## The defect formation energy of yttrium vacancies and a search for a target value

This part looks for a crystal among 13 yttrium vacancies whose defect formation energy is 3.70 eV, with a tolerance of 0.50 eV. Candidates are calculated one after the other with r2SCAN, using the unnamed plane-wave code. Earlier calculations give the outward shift of the neighbours for every candidate, as shown in the following table.

| candidate | crystal structure | defect | mean outward shift of neighbours (Å) |
|---|---|---|---|
| YIr2Si2 | I4/mmm | Y vacancy, cell of 24 atoms | 0.0 |
| Y8SbAs3Te4 | R-3m | Y vacancy (next to 3 As and 3 Te), cell of 31 atoms | 0.0 |
| YNbO4 | C2/c | Y vacancy, cell of 23 atoms | 0.2 |
| Y2Al4FeGe2 | I4/mmm | Y vacancy, cell of 35 atoms | -0.1 |
| Y2Sc4O9 | R3 | Y vacancy (7-fold site), cell of 59 atoms | 0.2 |
| LaYAl2O6 | R32 | Y vacancy, cell of 39 atoms | 0.2 |
| Y8C3N | R-3m | Y vacancy (next to 2 C and 1 N), cell of 23 atoms | 0.2 |
| Y3Sc4N7 | C2/m | Y vacancy (site 1 of 2), cell of 41 atoms | 0.2 |
| Y2BiO2 | I4/mmm | Y vacancy, cell of 24 atoms | 0.1 |
| YAl2 | cubic Laves | Y vacancy, cell of 47 atoms | 0.0 |
| YGa2N3 | P3m1 | Y vacancy, cell of 23 atoms | 0.0 |
| Y2CS | R-3m | Y vacancy, cell of 27 atoms | 0.1 |
| Y2Zr2O7 | Fd-3m | Y vacancy, cell of 43 atoms | 0.2 |

Previous results for yttrium vacancies indicate that the defect formation energy is mostly higher where the outward shift of the neighbours is larger. This relation guided the search.

1. Starting with the Y vacancy in Y2Zr2O7, the defect formation energy comes out as 15.19 eV.
2. Since the result is above the target, a crystal with a smaller outward shift of the neighbours is chosen next. This is the Y vacancy in Y2Al4FeGe2, whose outward shift of the neighbours is -0.1 Å, and it gives 3.71 eV.

This result is close enough to the target of 3.70 eV, so the search ends with this crystal after two runs.